**Which of the crystals of space group P3m1 has the c-axis phonon-limited resistivity at 300 K we need**

Out of 13 crystals of space group P3m1, we want the one with a c-axis phonon-limited resistivity at 300 K of 44.3 μΩ cm within 3.0 μΩ cm. The c-axis phonon-limited resistivity at 300 K comes from PBEsol calculations in the unnamed code, done candidate by candidate. Earlier calculations give the Fermi velocity for each candidate, as listed below.

| candidate | mean Fermi velocity (×10⁵ m/s) |
|---|---|
| InAuPdSb | 8.46 |
| TiNbB | 2.68 |
| NbVN2 | 2.75 |
| TiNbN | 2.86 |
| AlNiRh | 4.44 |
| HfNbN | 3.59 |
| TaWMo | 7.53 |
| TaMoCO | 3.82 |
| AlCuAgIr | 6.67 |
| InAuPtSn | 8.85 |
| AgRhIr2 | 4.59 |
| CuAuPd2 | 4.21 |
| TaMoAsC | 3.12 |

Earlier results tell us that for crystals of space group P3m1, the c-axis phonon-limited resistivity at 300 K is mostly lower when the Fermi velocity is higher. That guides the choice here.

Our first calculation is for AgRhIr2: 11.3 μΩ cm.

Below target, so we go to TaMoAsC, whose Fermi velocity is lower at 3.12 ×10⁵ m/s. Result: 42.7 μΩ cm.

That is within the tolerance, so this is the crystal we were looking for.